# Finding the biaxial strain in the (0001) plane that gives W2Mo2SeS7 (P3m1) the wanted density

For W2Mo2SeS7 (P3m1), which biaxial strain in the (0001) plane gives a density of 6.672 g/cm³ within 0.020 g/cm³? Calculations with PBE+D3(BJ) in GPAW 26.7.0 answer this. Results can be obtained only for -2, -1, 0, +1 and +2 %.

The first run is at −1 %. It gives 6.896 g/cm³.

The value so far is too high. Since stretching a crystal usually lowers its density, the next setting is +1 %. It gives 6.670 g/cm³.

The result is close enough to 6.672 g/cm³. The search ends here, after two runs.